Task: find which of 10 crystals that contain cobalt has a volume per atom of 10.2 Å³, within 0.2 Å³. The volume per atom is calculated for one candidate at a time with LDA in VASP 6.6.1. The known mean atomic mass of each candidate is listed below.

<table>
<tr><th>candidate</th><th>structure</th><th>mean atomic mass (u)</th></tr>
<tr><td>Co2NiSn6</td><td>P-3m1</td><td>98.76</td></tr>
<tr><td>FeCoNi2B4</td><td>Pmm2</td><td>34.43</td></tr>
<tr><td>CoSi</td><td>Pnma</td><td>43.51</td></tr>
<tr><td>LaCo5</td><td>Cccm</td><td>72.26</td></tr>
<tr><td>Co4Ni3Cu</td><td>Pmmm</td><td>59.42</td></tr>
<tr><td>CoNiSiGe</td><td>P4mm</td><td>54.59</td></tr>
<tr><td>CoHO2</td><td>Cmcm</td><td>22.98</td></tr>
<tr><td>CaCo2O4</td><td>Pnma</td><td>31.71</td></tr>
<tr><td>FeCo2Si</td><td>Heusler</td><td>50.45</td></tr>
<tr><td>TaAlCoPt</td><td>P4mm</td><td>115.49</td></tr>
</table>

Guiding rule, from earlier results for crystals that contain cobalt: the mean atomic mass and the volume per atom mostly rise together, so a higher mean atomic mass points to a larger volume per atom. Run 1: FeCoNi2B4, 7.6 Å³. Below target. The next candidate, Co4Ni3Cu, has a higher mean atomic mass of 59.42 u and returns 10.2 Å³. This crystal meets the target, and no further candidates need to be checked.